Using VASP 6.6.1 with optB86b-vdW, we search for the strain along [11-20] under uniaxial stress that gives Ga3InSe4 (P3m1) a band gap of 0.289 eV, accepting any result within 0.020 eV of this value. The geometries entering the calculations had been obtained earlier by relaxation with PBE+D3(BJ). Within the present set of calculations, the setting can take only the values -2.4, -1.2, 0, +1.2 and +2.4 %, and values in between are not accessible.

Starting at 0 %, we obtain 0.481 eV. The result lies above the target. One run alone does not reveal the direction in which to move, so we try -1.2 % next and obtain 0.576 eV. From a straight line through the last two points, the target should lie at about +2.4 %. The closest setting that can be used is +2.4 %, which yields 0.285 eV. The result therefore agrees with the target of 0.289 eV within the tolerance, and no further runs are needed.